At what biaxial strain in the (0001) plane does the density of BaPb3 (R-3m) come to 9.651 g/cm³, within 0.010 g/cm³? To answer this, we ran calculations with PET-OMAD-S in UPET 0.3.1 at a sequence of settings. Our runs are restricted to -2.25, -1.5, -0.75 and 0 %, which means any answer must come from among these points.

At −1.5 %, the first calculation returned 9.842 g/cm³. The value obtained so far was too high, and since stretching a crystal usually lowers its density, the search moved to −0.75 %, which gave 9.743 g/cm³. The last two runs, joined by a straight line, point to about −0.05 %. At 0 %, the nearest setting we could use, the calculation gave 9.647 g/cm³. Since this is within the tolerance, the search was complete.

For reference, every run mentioned above is collected in the following table in the order it was carried out.

| strain (%) | density (g/cm³) |
|---|---|
| −1.5 | 9.842 |
| −0.75 | 9.743 |
| 0 | 9.647 |